A screen of crystals that contain antimony by mean nearest-neighbour distance

Among 10 crystals that contain antimony, the question is which has a mean nearest-neighbour distance of 1.7072 Å, within 0.0200 Å. To answer it, candidates are calculated in turn with LDA in CP2K. The table below lists each candidate with its mean atomic mass, which is known in advance.

```
candidate,structure,mean atomic mass (u)
BiSbAsPO8,Pm,47.05
GaIn4Sb4As,R-3m,109.10
CoNiSi2Sb2,R3m,69.55
SbI3,R-3,125.62
AlSb2P3,I-4m2,60.57
In4SbAs3,Pmm2,100.73
Ga2In4Sb3As3,C2,99.06
Mg2SbS2,P6_3/mmc,46.90
GaAlSb2,Pmn2_1,85.06
AlIn3SbAsP2,Cm,78.76
```

Within crystals that contain antimony, the mean nearest-neighbour distance has mostly been larger where the mean atomic mass is higher, according to earlier results. This rule, limited to crystals that contain antimony, steers the choice of candidates.

The search starts with AlIn3SbAsP2, which gives 2.4906 Å.

That is too high, so the next candidate has a lower mean atomic mass: BiSbAsPO8, with 47.05 u. It gives 1.7024 Å.

That is within the tolerance of the target, and this crystal is the one we wanted.